## A wanted ionisation energy among films with (110) faces

Which of 13 films with (110) faces has an ionisation energy of 8.83 eV, within 0.20 eV? This is found by calculations with PBE0@PBE in GPAW, one candidate at a time. A separate method, PBEsol, was used earlier to relax the structures. The band gap of each candidate is known from earlier calculations. The values are listed below.

| candidate | crystal structure | film | band gap (eV) |
|---|---|---|---|
| GaInP2(110) | Pmn2_1 | 7.1 Å | 2.16 |
| CdF2(110) | fluorite | 3.8 Å | 6.17 |
| Y2Si2O7(110) | C2/m | 16.1 Å | 6.74 |
| GaN(110) | zinc blende | 7.9 Å | 3.47 |
| Ta2O5(110) | Cmmm | 7.3 Å | 5.31 |
| BaCdTe2(110) | – | 10 Å, Cd at the surface | 1.57 |
| Cd2As2O7(110) | – | 11 Å, O at the surface | 4.48 |
| SiGeO4(110) | C222_1 | 10.0 Å | 6.47 |
| ZnTe(110) | zinc blende | 8.6 Å | 3.45 |
| ZnSe(110) | zinc blende | 12.0 Å | 3.46 |
| Na2BrCl(110) | P4/mmm | 5.8 Å | 6.68 |
| BaS(110) | rock salt | 13.7 Å | 3.55 |
| GaP(110) | zinc blende | 5.8 Å | 1.65 |

Among films with (110) faces, a larger band gap has mostly been found together with a higher ionisation energy. The choice of candidates is guided by this.

The first candidate is GaP(110). Its ionisation energy comes out as 6.16 eV.

The result is too low. A larger band gap is therefore sought. Cd2As2O7(110) is chosen (4.48 eV), and it gives 8.97 eV.

With this crystal, the search is complete after two runs.